## The density of crystals that contain platinum and the choice of a suitable crystal

Using PBE in VASP, the density is calculated for one candidate after another, in order to find which of 16 crystals that contain platinum reaches 13.1 g/cm³ within 0.3 g/cm³. The table below lists the mean atomic mass of each candidate, which is already known.

| candidate | mean atomic mass (u) |
|---|---|
| MgPtS3 (Pmm2) | 63 |
| Al2Pt (Pbam) | 83 |
| PtP (WC type) | 113 |
| Pt2Ir (CdI2 type) | 194 |
| PtB3 (P-3m1) | 57 |
| Pd4Pt (Im-3m) | 124 |
| PtSiGe4 (F-43m) | 86 |
| PdPt2Se3 (P6/mmm) | 122 |
| CaPtSe2 (P6_3mc) | 98 |
| Sr3Pt (I4/mmm) | 114 |
| PtGe (P2_12_12_1) | 134 |
| Ta2PtS4 (P4/mmm) | 98 |
| PtWSe4 (P4/mmm) | 116 |
| MgTl2PtC6N6 (Fm-3m) | 49 |
| YPtC2N2 (P-1) | 56 |
| Ga4PtRu (F-43m) | 96 |

Among crystals that contain platinum, a higher mean atomic mass has in earlier results mostly gone with a higher density, and the search is guided accordingly. For PtP, the first candidate, the calculation gives 11.4 g/cm³. The result lies below the target. The next choice is therefore Pd4Pt, whose mean atomic mass of 124 u is higher. Its result is 10.3 g/cm³. The rule of thumb fails for Pd4Pt, whose result moved away from the target. The mean atomic mass is thus not decisive on its own, and further candidates are calculated. Since the value is too low, a candidate with a higher mean atomic mass is chosen, namely PtGe (134 u). The calculation gives 13.2 g/cm³. As this agrees with the target value of 13.1 g/cm³ within the tolerance, this crystal is the one sought.